For NaHO (Cmcm), the question is which strain along [100] under uniaxial stress brings the volume per atom to 11.29 Å³ within 0.01 Å³. Calculations with PBE in the unnamed plane-wave code were used to find out. Only a fixed set of settings was available for the calculations, namely -1.5, -1, -0.5 and 0 %, so the answer has to be one of these.

A first run was made at 0 %, and the result is 11.37 Å³.
It is known that stretching a crystal usually gives it more volume. As the result up to this point was too high, this pointed towards -0.5 %, which gave 11.34 Å³.
A linear estimate based on the last two runs gives about -1.33 %. The nearest available setting is -1.5 %, and there the result is 11.29 Å³.
This is within the tolerance, so the search ended here.